The task is to find which of 11 crystals that contain gallium has a minimum direct gap of 2.176 eV, within 0.070 eV. We shall calculate the minimum direct gap with RPBE in Elk 10.4.9, taking one candidate after another. These calculations start from crystal structures that had been relaxed with another method, namely PBEsol. The table below lists the mean atomic mass of each candidate, which is already known.

| candidate | structure | mean atomic mass (u) |
|---|---|---|
| GaN | zinc blende | 42 |
| AlGaCu2O4 | P-3m1 | 36 |
| Al2GaSb2As | I-4m2 | 74 |
| Ga3InP4 | P-43m | 56 |
| AlGaAg2O4 | P-3m1 | 47 |
| Al2GaAsP2 | I-4m2 | 43 |
| AgGaS2 | I-42d | 60 |
| YSc2GaN4 | P2/m | 38 |
| AlGa2N3 | P3m1 | 35 |
| GaP | zinc blende | 50 |
| AlGa2As3 | P3m1 | 65 |

Among crystals that contain gallium, a higher mean atomic mass has mostly gone with a smaller minimum direct gap in earlier results, and this helps us decide what to try next.

The first candidate is Ga3InP4. Its minimum direct gap comes out as 1.364 eV. Since the value is too low, we look for a lower mean atomic mass. GaN has 42 u, and its result is 1.818 eV. We are below the target, so we go to AlGaCu2O4, whose mean atomic mass is lower at 36 u. This gives 2.196 eV. The result is near enough to 2.176 eV, and this crystal is the one we wanted.